We search for the pressure that brings the lattice parameter c of SnPbSeS (P-6m2) to 21.2438 Å within 0.0700 Å, using r2SCAN+rVV10 in VASP. The available runs cover 0, 0.5, 1 and 2 GPa and no settings in between.

A first calculation at 2 GPa returns 20.7766 Å. The current result is too low, and pressure usually shortens the lattice parameters. The search therefore tries 0.5 GPa next and obtains 21.5718 Å. The straight line through the two latest runs hits the target at about 1.12 GPa. We take 1 GPa, the nearest setting, and obtain 21.2373 Å. That result meets the tolerance, and the search ends after three runs.